# Search among films with (010) faces that contain sulfur for a target density of states near the Fermi level

To find which of 9 films with (010) faces that contain sulfur reaches a density of states near the Fermi level of 0.452 states/eV per atom within 0.020 states/eV per atom, we ran PBEsol calculations in GPAW, one candidate at a time.

Values of mean nearest-neighbour distance for all candidates were available from earlier calculations:

| candidate | crystal structure | film | mean nearest-neighbour distance (Å) |
|---|---|---|---|
| Ge3Sn3S4O8(010) | – | 7 Å, S at the surface | 1.98 |
| TiMo2S4(010) | C2/m | 4.7 Å | 2.33 |
| Fe3Te4S2(010) | – | 9 Å, S at the surface | 2.35 |
| MoCS(010) | Cmc2_1 | 20.2 Å | 1.87 |
| Pt2Se3S(010) | Cm | 7.4 Å | 2.38 |
| TaNbCS(010) | Imm2 | 6.3 Å | 2.22 |
| CuAsS(010) | Pnma | 7.5 Å | 2.24 |
| Nb2GeS(010) | Imm2 | 3.5 Å | 2.42 |
| Ta2S2O3(010) | – | 13 Å, S at the surface | 2.03 |

For films with (010) faces that contain sulfur, earlier results indicated that the density of states near the Fermi level is mostly higher where the mean nearest-neighbour distance is larger. The choice was guided by this.

We started with CuAsS(010), which gave 0.305 states/eV per atom. Since the result was too low, we chose Fe3Te4S2(010), with a larger mean nearest-neighbour distance (2.35 Å). Its result was 0.678 states/eV per atom. Following a straight line through the last two points, we aimed for a mean nearest-neighbour distance of about 2.28 Å. The nearest remaining crystal, TiMo2S4(010) at 2.33 Å, gave 0.442 states/eV per atom. TiMo2S4(010) met the target with 0.442 states/eV per atom, after three runs.